Calculations with PET-OMat-S in UPET are used to find the share of Li replaced by Na at which the volume per atom of Li4ScNbN4 (P2/m) comes to 9.857 Å³, allowing a deviation of 0.300 Å³. The available settings are restricted to 0, 25, 50, 75 and 100 %, and no intermediate values can be computed.

The search begins at 100 %, where the value obtained is 16.453 Å³. The next run uses 50 % and gives 12.180 Å³. It was chosen because the first run, at a setting at one end of the range, had given a value that was too high, which left only settings on one side. A straight line through the last two runs reaches the target at about 23 %. The nearest available setting is 25 %, which gives 11.457 Å³. The previous step was in the correct direction but insufficient. Continuing to 0 % gives 9.737 Å³. The deviation from the target is within the tolerance, and the search ends here. Exactly 9.857 Å³ would, on interpolation between the runs, correspond to a setting of about 1.7 %.

A complete list of the runs, arranged in the order in which they were made, is given below.

```
share replaced (%),volume per atom (Å³)
100,16.453
50,12.180
25,11.457
0,9.737
```